At which thickness of a film with (10-10) faces does the band gap of MgTe (wurtzite) equal 3.464 eV, within 0.020 eV? Calculations with SCAN in VASP 6.6.1 settle it. Before these calculations, the structures had been relaxed with r2SCAN. Only 4, 7.9, 11.9 and 15.8 Å can be used. Other settings are not available for runs.

The search starts at 7.9 Å. The result is 3.047 eV. Too low so far. To find the direction, the next run is at 4 Å. The result is 3.457 eV. The result meets the target of 3.464 eV within the tolerance. The search stops after two runs.